# Finding the shear strain between [001] and [110] that gives Ca (fcc) the mean nearest-neighbour distance we want

The question here is at which shear strain between [001] and [110] the mean nearest-neighbour distance of Ca (fcc) reaches 3.94 Å, within 0.01 Å. We'll answer it with r2SCAN calculations in the unnamed code. The runs are limited to 0, +1.5, +3 and +4.5 %, with nothing in between.

Starting at +4.5 %, we get 3.87 Å. Here the first run already used the outermost setting and landed too low. With only one side left to try, we take +1.5 %, and the result is 3.92 Å.

If you draw a straight line through the last two points, it reaches the target near +0.3 %. So we go to 0 %, the closest available, and get 3.94 Å. This is close enough to 3.94 Å, within the tolerance, so the search is done after three runs.